The mean nearest-neighbour distance of Zn4Te3Se (P-43m) should come to 2.534 Å (tolerance 0.010 Å). The share of Te replaced by S is varied, and each setting is calculated with PBEsol+D3(BJ) in SIESTA 5.4.2. Runs can be done only at 0, 33.3, 66.7 and 100 %.

Run 1, at 33.3 %, yields 2.437 Å.

Since the value is too low and the trend is unknown, a test run follows at 0 %: 2.530 Å.

Target reached, and the search ends after two runs.